**Adjusting strain along [100] under uniaxial stress to bring Zn2CdHg2Te5 (Imm2) to a target volume per atom**

For Zn2CdHg2Te5 (Imm2) I look for the strain along [100] under uniaxial stress that brings the volume per atom to 31.70 Å³, give or take 0.01 Å³, using PBEsol in the unnamed plane-wave code. The settings available to me are 0, +0.75, +1.5 and +2.25 %, and no others.

The first setting I try is +1.5 %. Result: 31.86 Å³. The value so far is too high. Since stretching a crystal usually gives it more volume, I moved to 0 %, which gives 31.70 Å³. That is inside the tolerance, and I need no further runs.